## Pressure required for a given density of Ti5Se4 (I4/m)

Question: at which pressure does the density of Ti5Se4 (I4/m) reach 6.051 g/cm³, within 0.020 g/cm³? Calculations with HSE06 in the unnamed code are used to answer it. For this search, runs are limited to 0, 2.5, 5 and 7.5 GPa.

The first run, at 0 GPa, gives 5.766 g/cm³. So far the result is too low. It is known that pressure raises the density. The next setting is therefore 5 GPa, and it yields 6.037 g/cm³. The result matches 6.051 g/cm³ within the tolerance. The search ends here.